Our task is to find a crystal. It should have a mean nearest-neighbour distance of 2.3921 Å, within 0.0200 Å. The candidates are 13 crystals with the cubic perovskite structure, and we calculate them one by one with LDA in GPAW. Each candidate has a known mean atomic mass. The following table lists them.

| candidate | mean atomic mass (u) |
|---|---|
| CaNiH3 | 20 |
| YAlRh3 | 85 |
| SnPbO3 | 75 |
| CaZrO3 | 36 |
| CaGeO3 | 32 |
| CaLiF3 | 21 |
| SrSnO3 | 51 |
| NaTaS3 | 60 |
| BaGeO3 | 52 |
| CsMnF3 | 49 |
| SrGeO3 | 42 |
| RbPbI3 | 135 |
| KTaO3 | 54 |

We can use earlier results for crystals with the cubic perovskite structure. In these, a higher mean atomic mass usually comes with a larger mean nearest-neighbour distance. So the mean atomic mass helps us choose. We start with BaGeO3. The calculation gives 2.1027 Å. This falls short of the target. Next we look for a higher mean atomic mass. We take SnPbO3, whose mean atomic mass is 75 u. It yields 2.1783 Å. This result is too low. So we pick a crystal with a higher mean atomic mass. We choose YAlRh3, whose mean atomic mass is 85 u. It gives 2.3939 Å. This is the crystal we were looking for. The search stops here.